Finding the share of Zn replaced by Al that gives ZnRh (CsCl type) a chosen entropy at 298 K

Calculations with PBEsol in VASP seek the share of Zn replaced by Al at which the entropy at 298 K of ZnRh (CsCl type) equals 26.30 J/(K·mol of atoms), within 0.40 J/(K·mol of atoms). The possible settings are 0, 25, 50, 75 and 100 %. Values between them were not calculated.

The first run, at 0 %, gives 32.27 J/(K·mol of atoms). A result that is too high at an extreme setting leaves settings on one side only. The search therefore continued with 50 %. This run gave 27.99 J/(K·mol of atoms). By a linear estimate, the target lies at about 70 %. The run is made at 75 %, the nearest possible setting. It yields 26.21 J/(K·mol of atoms). The result lies within the tolerance. No further runs were needed.